# Searching among films with (110) faces that contain silver for a given work function

The task was to find which of 15 films with (110) faces that contain silver had a work function of 4.048 eV, within 0.070 eV. The work function was calculated with PBEsol in VASP for one candidate at a time.

For each candidate, the mean nearest-neighbour distance was known from earlier calculations. The values were as follows.

| candidate | crystal structure | film | mean nearest-neighbour distance (Å) |
|---|---|---|---|
| YAg(110) | CsCl type | 12.7 Å | 3.0197 |
| CoCuAg2(110) | P4mm | 3.8 Å | 2.4538 |
| AgSe(110) | zinc blende | 6.2 Å | 2.4941 |
| MgScAg2(110) | – | 10 Å, Mg at the surface | 2.8538 |
| LuYAgOs(110) | F-43m | 4.8 Å | 2.7335 |
| MgSc6Al3Ag2(110) | – | 7 Å, Ag at the surface | 2.8830 |
| Ni2AgAu(110) | – | 8 Å, Au at the surface | 2.5684 |
| Ni2CuAg(110) | – | 8 Å, Cu at the surface | 2.4505 |
| MgAg(110) | CsCl type | 9.3 Å | 2.8177 |
| Ti4CuAg(110) | P4/mmm | 6.2 Å | 2.6633 |
| AlCoAgRu(110) | – | 8 Å, Ru at the surface | 2.5131 |
| AlCu2Ag2(110) | I4mm | 6.3 Å | 2.5302 |
| Zr4CuAgPt2(110) | – | 9 Å, Ag at the surface | 2.7685 |
| TiAg2Au(110) | P4/mmm | 9.5 Å | 2.8009 |
| Al2CuAg(110) | P4mm | 5.9 Å | 2.6306 |

Among films with (110) faces that contain silver, a larger mean nearest-neighbour distance had mostly come with a smaller work function in earlier results, so this trend was followed when picking candidates.

The first calculation was for LuYAgOs(110), and the result was 3.281 eV. To bring the value up, a candidate with a smaller mean nearest-neighbour distance was needed. The choice was AlCu2Ag2(110), at 2.5302 Å, and its result was 4.627 eV. The last two results, joined by a straight line, pointed to a mean nearest-neighbour distance of about 2.6177 Å. The next candidate was therefore Al2CuAg(110), with 2.6306 Å, and it gave 4.453 eV. The value was too high. The next candidate therefore had a larger mean nearest-neighbour distance: Ti4CuAg(110), with 2.6633 Å, which gave 3.987 eV. This identified the crystal that had been sought, so no more candidates were checked.